Which of the 13 crystals of space group Cm has a volume per atom within 0.90 Å³ of 33.51 Å³? I calculated the candidates in turn with MACE-MPA-0, using MACE 0.3.16.

The candidates and their known mean atomic masses are as follows.

| candidate | mean atomic mass (u) |
|---|---|
| KNaPt4Se3S3 | 97.96 |
| B4C | 11.05 |
| Al3GaIn2P6 | 47.18 |
| Mg3ZnTe4 | 81.09 |
| Pb2Sb2Te3S2 | 122.76 |
| CoNiPdRuSi8 | 45.82 |
| VW2SiGe5 | 89.98 |
| AlIn2AsP2 | 65.58 |
| BaSr3Hg2Bi4 | 163.73 |
| ZnCdHg2S4 | 88.40 |
| SnSeO | 71.23 |
| HfTi2Nb3C5N | 52.25 |
| VW2Si3Ge3 | 80.09 |

Among crystals of space group Cm, a higher mean atomic mass has generally gone together with a larger volume per atom in earlier results. The selection here is guided accordingly. For the first candidate, BaSr3Hg2Bi4, the volume per atom comes out as 37.86 Å³. The value is too high. Moving to a lower mean atomic mass, the next candidate was Pb2Sb2Te3S2, with 122.76 u, and it gave 33.75 Å³. The result agrees with 33.51 Å³, which identifies this crystal as the one sought.